Screening phosphorus-doped crystals for a target gap between filled and empty levels

The study searches 10 phosphorus-doped crystals for one with a gap between filled and empty levels of 1.295 eV, within 0.050 eV. We compute the gap between filled and empty levels for one candidate after another, using HISS in the unnamed plane-wave code. Previous calculations supply the distance to the site's neighbours for each candidate, listed here.

| candidate | crystal structure | defect | mean distance to neighbours (Å) |
|---|---|---|---|
| GaAgO2 | Pna2_1 | P-doped, cell of 32 atoms | 2.278 |
| MgSe | R3m | P-doped, cell of 24 atoms | 2.567 |
| Mg3BN3 | P4/mmm | P-doped, cell of 56 atoms | 2.358 |
| Y2O3 | Ia-3 | P-doped, cell of 40 atoms | 2.569 |
| KBi2SbO6 | R3 | P-doped, cell of 40 atoms | 1.737 |
| Ba2LaTaO6 | R-3 | P-doped, cell of 30 atoms | 2.572 |
| ZnGeO3 | Pnma | P-doped, cell of 40 atoms | 2.273 |
| Sr3V2O8 | R-3m | P-doped, cell of 52 atoms | 2.216 |
| ZnTe | wurtzite | P-doped, cell of 36 atoms | 2.810 |
| CaTiGeO5 | C2/c | P-doped, cell of 32 atoms | 2.154 |

Earlier results for phosphorus-doped crystals show that those with a larger distance to the site's neighbours mostly have a smaller gap between filled and empty levels. This guides the choice of candidates.

We begin with P-doped GaAgO2, which gives 1.494 eV. Too high. The next candidate, P-doped Mg3BN3, has a larger distance to the site's neighbours (2.358 Å) and yields 1.314 eV. It is the crystal the search is after, so no further candidate is checked.